This page records a search among 14 crystals that contain titanium for a formation energy of -0.83 eV/atom (tolerance 0.03 eV/atom). Each candidate was calculated individually with PET-OMat-S as implemented in UPET.

For each candidate, the mean nearest-neighbour distance has already been calculated. These values are collected below.

\begin{tabular}{lrr}
\hline
candidate & structure & mean nearest-neighbour distance (Å) \\
\hline
Ti7C3N4 & I4mm & 2.12 \\
TiTa & P-3m1 & 2.89 \\
TiIrSi2 & P2\_1/m & 2.44 \\
TiTaW2Si4 & Pmm2 & 2.58 \\
TiCoN2 & P3m1 & 1.92 \\
TiWN2 & Pmm2 & 2.16 \\
Ti3IrSi4 & Pm & 2.49 \\
Ti2Al5Pt & P2 & 2.75 \\
BaTiH2Se2 & Pmm2 & 2.26 \\
Ti2Pb3S7 & I4/mmm & 2.55 \\
Ti3Zn5 & P4/mmm & 2.75 \\
ZrTiSiGe & P2\_1/m & 2.59 \\
TiNb7N8 & P2/m & 2.17 \\
TiTa3Nb2C3 & Cm & 2.18 \\
\hline
\end{tabular}

The selection is guided by earlier results for crystals that contain titanium: in these, a larger mean nearest-neighbour distance mostly goes with a higher formation energy.

The value obtained for Ti2Al5Pt, the starting candidate, is -0.40 eV/atom.

The value lies above the target. TiIrSi2, whose mean nearest-neighbour distance is smaller at 2.44 Å, is therefore calculated next and gives -0.61 eV/atom.

Linear estimate from the last two points: target at a mean nearest-neighbour distance of about 2.12 Å. Closest remaining candidate: Ti7C3N4, at 2.12 Å. Result: -1.42 eV/atom.

The last two results define a straight line. It reaches the target at a mean nearest-neighbour distance of about 2.35 Å. Among those left, BaTiH2Se2 is closest, at 2.26 Å, and gives -0.84 eV/atom.

This crystal meets the target within the tolerance and is the one sought.